This study identifies, by calculation, the pressure required for the density of La4SeS3O4 (Cm) to equal 6.073 g/cm³ within 0.020 g/cm³. All runs use PBEsol as implemented in VASP. Runs are available exclusively at 0, 2, 4 and 6 GPa, and no intermediate settings were examined.

At 0 GPa, the first run returns 5.729 g/cm³.

The present value is too low. Because pressure raises the density, the appropriate next setting is 2 GPa, and this yields 5.846 g/cm³.

From a linear estimate through the last two points, the target should lie at roughly 5.9 GPa. At 6 GPa, the closest available setting, we obtain 6.059 g/cm³.

The search is complete: 6 GPa gives 6.059 g/cm³, meeting the target after three runs.